Task: find the pressure at which the shortest interatomic distance of LaB6 (Pm-3m) reaches 1.571 Å, within 0.007 Å. Each trial is a PBEsol calculation in the unnamed plane-wave code. Keep in mind that calculations are possible at -2, -1, 0, 1.8, 4.2, 18, 30, 45 and 60 GPa only.

Starting at -2 GPa, the result is 1.656 Å. So far the result is too high, and it is known that pressure usually brings the atoms closer together. The search therefore continues with 1.8 GPa and obtains 1.642 Å. Taking a straight line through the last two points, the target falls at about 21.1 GPa. Running at the nearest setting, 18 GPa, gives 1.594 Å. The last two runs, joined by a straight line, point to about 25.8 GPa. At 30 GPa, the nearest setting available, the result is 1.567 Å. The target of 1.571 Å is now met within the tolerance, and the search is complete.